### Screening crystals that contain germanium by volume per atom

Among 13 crystals that contain germanium, one with a volume per atom of 15.7 Å³, within 0.5 Å³, was sought. Candidates were calculated one after another with PET-MAD-S 1.6 in UPET. The mean atomic mass of each candidate was already known and is listed below.

| candidate | mean atomic mass (u) |
|---|---|
| Zr2Si3Ge3C2 (R3m) | 50.9 |
| TiWSi2Ge2 (F222) | 72.2 |
| ZnCu2GeS4 (P1) | 49.2 |
| Sc5GeTe4 (I4/m) | 80.8 |
| SiGe6Sn4C (Cm) | 79.2 |
| NbVSiGe (Pmmm) | 61.1 |
| PtGe4Te3Se2 (Cm) | 102.6 |
| Si6GeSnC8 (Cm) | 28.5 |
| Ge3Sn3N8 (C2) | 49.0 |
| Zr3GeSnC3 (R3m) | 62.6 |
| Ge2Bi2Te5 (Cm) | 133.5 |
| Si5Ge3PbC3 (Cm) | 50.1 |
| La2AuSi3Ge3 (Amm2) | 86.3 |

The choice of candidates followed a trend seen in earlier results for crystals that contain germanium: where the mean atomic mass was higher, the volume per atom was mostly larger as well.

The first candidate was Ge3Sn3N8, with a calculated volume per atom of 13.1 Å³.

Below target, so the search moved to a higher mean atomic mass: Zr3GeSnC3 (62.6 u) gave 17.6 Å³.

A linear estimate from the last two results placed the target near a mean atomic mass of 56.9 u. The closest candidate left was NbVSiGe, at 61.1 u, which gave 15.1 Å³.

The search, aimed at 15.7 Å³, stopped with no candidate left to try in the indicated range. The data collected and the rule guiding the search put the mean atomic mass of the wanted crystal between 61.1 u and 62.6 u. The closest value obtained was 15.1 Å³, for NbVSiGe.